# Finding the strain along [010] under uniaxial stress that gives BN (Fmm2) the wanted density

To find the strain along [010] under uniaxial stress that brings the density of BN (Fmm2) to 2.197 g/cm³, within a tolerance of 0.004 g/cm³, a sequence of GFN1-xTB calculations was run with tblite 0.8.0. Only the settings -2, -1, 0, +1 and +2 % are accessible to the calculations, which restricts the comparison to these points.

The first run, at 0 %, gives 2.219 g/cm³.

The result so far was too high, and since stretching a crystal usually lowers its density, the next run used +2 %, which gave 2.176 g/cm³.

A straight line through the last two runs reaches the target at about +1.0 %, and the nearest available setting, +1 %, gives 2.197 g/cm³.

This value is within the tolerance of the target, so no further runs were needed, and the search was complete after three runs.